At which number of layers does the minimum direct gap of Ge2SeS (P2_1/m) reach 1.273 eV, within 0.010 eV? We answer this with LDA calculations in FLEUR MaX-R8.1. A relaxation with rev-vdW-DF2 precedes these calculations and supplies the crystal structures. Only the settings 1, 2, 3 and 4 layers are available for runs.

The search begins at 4 layers, with a result of 1.091 eV. The opening run at the extreme setting falls short of the target. This leaves settings on one side only, and 2 layers comes next, with a result of 1.274 eV. With the result inside the tolerance around the target of 1.273 eV, the search finishes after two runs.